Among 16 crystals of space group R-3m that contain nitrogen, a crystal with a Debye temperature of 438.2 K is sought, within a tolerance of 10.0 K. Each candidate is calculated in turn, with SevenNet-0 in SevenNet.

The candidates and their known values of the mean atomic mass are listed below.

```
candidate  mean atomic mass (u)
Sc4InN5                      36
Ge3Sn3N8                     49
Hf3V2N5                      71
Zr2NO                        53
Zr2SeN                       69
RbTaN2                       74
Sc6InN7                      34
Mg2Ni3N                      40
YGaN2                        47
BaZrN2                       64
YGa4N5                       44
Ti3Nb2N5                     40
Y3GaN4                       49
Zr2Hf3N5                     79
Zr2SN                        57
Sc3GaN4                      33
```

Among crystals of space group R-3m that contain nitrogen, a higher mean atomic mass has in earlier results mostly gone with a lower Debye temperature, and the selection is made accordingly.

First, RbTaN2 was calculated, giving 368.7 K.

As the value is too low, the search moved to a lower mean atomic mass, choosing BaZrN2 (64 u). The calculation gave 435.7 K.

The result matches the target of 438.2 K, so this is the crystal that was looked for. The search took two runs.